This section describes a search for the biaxial strain in the (110) plane that brings the volume per atom of Mg2ZnCdSe4 (P4/mmm) to 19.97 Å³, within 0.04 Å³. All runs use PBEsol in the unnamed plane-wave code. Calculations are available only at the following settings: -2.25, -1.5, -0.75 and 0 %.

An initial calculation at 0 % yields 20.42 Å³.

With the value too high, the relation that stretching a crystal usually gives it more volume determines the side on which to continue. The run at -0.75 % returns 20.23 Å³.

A linear estimate based on the last two results places the target near -1.78 %. The run is made at the closest available setting, -1.5 %, and yields 20.04 Å³.

The direction of the last step was correct, though the target was not yet reached. A run at -2.25 %, further along, yields 19.85 Å³.

For the neighbouring settings -2.25 % and -1.5 %, the calculated values enclose the target of 19.97 Å³. Neither is within the tolerance, so the search closes without a result. The closest value, 20.04 Å³, belongs to -1.5 %, and a linear estimate places the target near -1.78 %.